The question is which of 13 crystals that contain rhenium has a longitudinal speed of sound of 4.75 km/s, within 0.20 km/s. We calculate the longitudinal speed of sound with PET-MAD-S 1.6 in UPET, one candidate at a time. For each candidate, the volume per atom is known from previous calculations, as listed below.

| candidate | volume per atom (Å³) |
|---|---|
| ReGe2 (I4/mmm) | 14.821 |
| ReTeS (F-43m) | 21.316 |
| ZrHfRe4 (P6_3mc) | 17.242 |
| ReGe2 (C2/m) | 16.207 |
| VPtIrRe (Pmm2) | 14.136 |
| TiTaRe2 (P2/m) | 15.677 |
| TaNbRe2 (P2/m) | 16.118 |
| NbRe3Te4S4 (R3m) | 22.146 |
| Re3WTe4S4 (R3m) | 21.527 |
| CsRe2BiO8 (P-3m1) | 22.561 |
| PtReTe2S2 (Imm2) | 23.855 |
| ReWMoO9 (P3m1) | 13.464 |
| ReWO6 (P4/mmm) | 13.409 |

A useful guide comes from earlier results for crystals that contain rhenium: where the volume per atom is larger, the longitudinal speed of sound is mostly lower. For the first candidate, ReWO6, the result is 7.51 km/s. Too high. We therefore moved to a larger volume per atom and took ReTeS, with 21.316 Å³. It yields 3.86 km/s. Since the value is too low, we picked ZrHfRe4, which has a smaller volume per atom of 17.242 Å³. The result is 3.62 km/s. For ZrHfRe4 the value went the wrong way, which shows that the volume per atom alone does not decide the outcome. Since the value is too low, we picked ReGe2 (I4/mmm), which has a smaller volume per atom of 14.821 Å³. The result is 4.09 km/s. That is too low, so the next candidate should have a smaller volume per atom. We chose ReWMoO9, whose volume per atom is 13.464 Å³, and it gives 7.73 km/s. A linear estimate from the two most recent results gives a volume per atom of about 14.575 Å³. The nearest remaining crystal is VPtIrRe, with 14.136 Å³, and it gives 4.87 km/s. We stop with VPtIrRe, whose result of 4.87 km/s is close enough to 4.75 km/s. It took six runs.